### Ga7P3N4 (R3m): mean nearest-neighbour distance as controlled by strain along [0001] under uniaxial stress

The question addressed here is what strain along [0001] under uniaxial stress gives Ga7P3N4 (R3m) a mean nearest-neighbour distance of 2.065 Å, to within 0.001 Å. Each step is a calculation with PBEsol, carried out in VASP. The available settings are limited to 0, +1, +2 and +3 %.

At 0 %, the starting point, the result is 2.058 Å.

It is known that stretching a crystal usually moves its atoms apart. As the value at this point was too low, +2 % was chosen next and returned 2.071 Å.

On a straight-line estimate the target falls at about +1.1 %, so the next run is at the nearest setting, +1 %. It gives 2.065 Å.

The result falls within the tolerance, which completes the search.